### Adjusting the biaxial strain in the (0001) plane until CdSe (wurtzite) has the required mean nearest-neighbour distance

Which biaxial strain in the (0001) plane puts the mean nearest-neighbour distance of CdSe (wurtzite) at 2.6290 Å, within 0.0010 Å? Calculations with PBEsol in GPAW 26.7.0 settle it. Runs are only available at -0.75, 0, +0.75 and +1.5 %.

At −0.75 % the result is 2.6210 Å. Since stretching a crystal usually moves its atoms apart and the value so far is too low, 0 % is the next setting to try. It gives 2.6289 Å. That is within the tolerance, so the search stops here.